# Setting the ionisation energy of C (diamond) by adjusting the thickness of a hydrogen-capped film with (111) faces

Aim: find the thickness of a hydrogen-capped film with (111) faces at which C (diamond) has an ionisation energy of 3.430 eV, within 0.030 eV, using PBEsol+D3(BJ) in GPAW. Structures come from an earlier relaxation with r2SCAN. Runs are possible only at 4.1, 6.2, 8.2 and 10.3 Å.

At 4.1 Å, the first run gives 3.985 eV. Because the first run already sits at the end of the available range and its result is too high, the search continues on the one remaining side with 6.2 Å, which yields 3.701 eV.

The last step went the right way but not far enough, so the next run goes further, to 10.3 Å: 3.440 eV. That is close enough to the target of 3.430 eV, and the search stops after three runs.